## Finding the biaxial strain in the (110) plane at which GaAlP2 (P-4m2) reaches the wanted phonon-limited hole mobility at 300 K normal to the strained plane

My goal was a phonon-limited hole mobility at 300 K normal to the strained plane of 498 cm²/(V s) for GaAlP2 (P-4m2), within 20 cm²/(V s), by adjusting the biaxial strain in the (110) plane. I did the calculations in Quantum ESPRESSO at the PBEsol level. Mobilities combine HSE06 bands (VASP) with GGA electron–phonon couplings (Quantum ESPRESSO). Runs are possible only at 0, +1.2, +2.4 and +3.6 %.

At 0 %, the first result was 135 cm²/(V s). The value from my first run was too low, and that run had used the last setting available in that direction. That left one side only, so I tried +2.4 % and got 500 cm²/(V s). That falls within the tolerance, so I did not need further runs. It took two runs in all.